The target is a mean nearest-neighbour distance of 2.964 Å for RbK2BiCl6 (Fm-3m), within 0.010 Å, and the variable to adjust is the pressure. Each run was a calculation with PET-OMAD-S in UPET 0.3.1. For this part of the report, the only settings that could be modelled were 0, 1.5, 3 and 4.5 GPa.

I started at 0 GPa, which gives 2.988 Å. It is known that pressure usually brings the atoms closer together. As the result up to this point was too high, this pointed towards 3 GPa, which gave 2.894 Å. Since the target falls between the values at 0 GPa and 3 GPa, I tried 1.5 GPa, which lies between them, and it gives 2.934 Å. Although 2.964 Å falls between the results for the adjacent settings 0 GPa and 1.5 GPa, neither result is within the tolerance, so no suitable setting was found. The best available is 0 GPa, which gives 2.988 Å. A linear estimate between the two places the target at about 0.7 GPa.

For reference, every run is summarised in the following table in the order it was performed.

\begin{tabular}{lr}
\hline
pressure (GPa) & mean nearest-neighbour distance (Å) \\
\hline
0 & 2.988 \\
3 & 2.894 \\
1.5 & 2.934 \\
\hline
\end{tabular}